# Dependence of the mean nearest-neighbour distance of Pd2GeBi (Cm) on pressure

At which pressure does Pd2GeBi (Cm) attain a mean nearest-neighbour distance of 2.7103 Å, to within 0.0020 Å? This was determined from PBE calculations performed with VASP. Calculations are available only at the following settings: 0, 2.5, 5 and 7.5 GPa.

The search started at 0 GPa with a result of 2.7184 Å. It is known that pressure usually brings the atoms closer together. As the value so far was too high, the search moved to 5 GPa, where the result was 2.6981 Å.

A straight line through the last two runs reaches the target at about 2.0 GPa. The nearest available setting, 2.5 GPa, gives 2.7095 Å. The tolerance is thus satisfied, and the search terminates after three runs.